At which strain along [1-100] under uniaxial stress does the uniaxial stress of NbN (NiAs type) come to −8.13 GPa, within 0.90 GPa? This was determined from HSE06 calculations in the unnamed plane-wave code. Within this study, runs can be made at -1.5, -0.75, +0.75 and +1.5 % and at no other setting.

We started at −0.75 %, which gives −4.19 GPa. At this stage the result was too high. It is known that more stretching needs more tensile stress, so −1.5 % was chosen next, giving −8.58 GPa. This lies within the tolerance, and the search for −8.13 GPa ended after two runs. The interpolated setting for exactly −8.13 GPa is about −1.423 %.